Using PBEsol in VASP 6.6.1, the effective electron mass of 16 crystals of space group Fm-3m is calculated one at a time until one comes to 0.314 mₑ, within 0.020 mₑ. From earlier calculations, the band gap of each candidate is already known. Here they are:

| candidate | band gap (eV) |
|---|---|
| Cs2LiBiBr6 | 2.845 |
| Na6BrClO2 | 1.990 |
| ZrTiGe2O6 | 1.652 |
| Sr2ScNbO6 | 2.749 |
| Ag2SeBr6 | 0.729 |
| Li6ZnCl8 | 4.419 |
| Ca2TiMnO6 | 0.728 |
| KNa2InF6 | 4.516 |
| CaSn2PbO6 | 1.539 |
| Ba2TaAsO6 | 2.192 |
| ZnAg6Cl8 | 0.981 |
| Sr6ZrO8 | 3.777 |
| TaAlPb2O6 | 2.617 |
| Cs2LaAgCl6 | 3.595 |
| ScNbPb2O6 | 2.517 |
| NbVAg2O6 | 0.350 |

What helps here is that, for crystals of space group Fm-3m, earlier results show a larger band gap mostly going with a larger effective electron mass. I picked candidates on that basis.

1. The first calculation, for Ag2SeBr6, gave 0.236 mₑ.
2. The result lies below the target. The next candidate was ZnAg6Cl8, with a larger band gap of 0.981 eV, and it gave 0.268 mₑ.
3. A straight line through the last two results puts the target at a band gap of about 1.343 eV. Of the candidates left, CaSn2PbO6 comes nearest, at 1.539 eV, and it gave 0.233 mₑ.
4. Here the rule of thumb failed: CaSn2PbO6 moved the result away from the target. Other things besides the band gap play a part, and the search went on. Since the result is below the target, I moved to a larger band gap and took Ba2TaAsO6 (2.192 eV), which gave 0.668 mₑ.
5. A linear estimate from the last two results points to a band gap of about 1.661 eV. I took ZrTiGe2O6, the nearest of those left with 1.652 eV, and got 0.270 mₑ.
6. The linear estimate from the last two results is a band gap of about 1.712 eV. The remaining candidate nearest to that is Na6BrClO2, at 1.990 eV, and it gave 0.319 mₑ.

Since that is close enough to 0.314 mₑ, this crystal is the one the search was meant to find, and the search ends after six runs.